Which share of N replaced by P gives Ge3Sn3N8 (P-6) an elastic constant C33 of 112.2 GPa, within 4.0 GPa? We answer this with PET-MAD-S 1.6 calculations in UPET. We treat the settings as a discrete list: 25, 62.5, 75 and 100 %. A run at any value outside this list is not possible.

At 62.5 %, our first run yields 144.8 GPa. That is too high, and one run does not show which way to go, so we try 100 %. It gives 100.5 GPa.

Between 62.5 % and 100 % the value crosses the target, so 75 % comes next. It yields 111.0 GPa. With this value inside the tolerance, the search is complete after three runs. Between the runs, an interpolation places exactly 112.2 GPa at about 74.6 %.

For reference, the table sets out all the runs so far, from first to last.

| share replaced (%) | C33 (GPa) |
|---|---|
| 62.5 | 144.8 |
| 100 | 100.5 |
| 75 | 111.0 |